At which biaxial strain in the (0001) plane does the volume per atom of Mg2ScSe3F (P-6m2) come to 19.214 Å³, within 0.030 Å³? This is determined by calculations with CHGNet 0.3.0 in the chgnet package. The search is confined to -1.5, 0, +1.5 and +3 %, since runs are possible at these settings only.

Run 1 at +3 %: 19.352 Å³. The result so far is too high, and stretching a crystal usually gives it more volume. On that basis the search continues with +1.5 %, which returns 19.222 Å³. That meets the target of 19.214 Å³ within the set tolerance, so no further runs are needed.